For Al2NiCu (P4/mmm), find the biaxial strain in the (110) plane at which the Fermi velocity comes to 9.47 ×10⁵ m/s within 0.03 ×10⁵ m/s. Each run is a calculation with r2SCAN in VASP 6.6.1. The crystal structures were relaxed beforehand with another method, PBE. Only the following settings are available: -4.5, -3, -1.5 and 0 %.

Starting at -4.5 %, the result is 9.15 ×10⁵ m/s.

Result of the first run: too low, at an extreme setting. That leaves the settings on one side only. Next: -3 %, which gives 9.42 ×10⁵ m/s.

Since the last step helped but fell short, -1.5 % comes next. It gives 9.56 ×10⁵ m/s.

As the target of 9.47 ×10⁵ m/s sits between the results of the neighbouring settings -3 % and -1.5 % and neither is within the tolerance, no setting fits. -3 % is the closer of the two, at 9.42 ×10⁵ m/s. Drawing a straight line between the two results, the target would be met at about -2.5 %.

Each run mentioned above appears in the following table, in the order it was made.

```
strain (%)  mean Fermi velocity (×10⁵ m/s)
-4.5                                  9.15
-3                                    9.42
-1.5                                  9.56
```